Which of 10 crystals of the NiAs type has a density of 6.216 g/cm³, to within 0.200 g/cm³? To answer this, the density is calculated candidate by candidate with r2SCAN+rVV10, using the unnamed plane-wave code. The table below gives the known mean atomic mass of all candidates.

```
candidate	mean atomic mass (u)
NbN	53
LaI	133
InS	73
TiSe	63
CoS	45
ZrC	52
AuSn	158
TiGe	60
NiSn	89
TaC	96
```

Since earlier results for crystals of the NiAs type show a higher density mostly accompanying a higher mean atomic mass, this relation serves as a guide in the search.

The first candidate is TaC, for which the density comes out as 13.763 g/cm³.

The result is above the target, so we continue with CoS, a candidate with a lower mean atomic mass (45 u), and obtain 6.189 g/cm³.

After two runs, CoS is found to meet the target of 6.216 g/cm³, with a value of 6.189 g/cm³.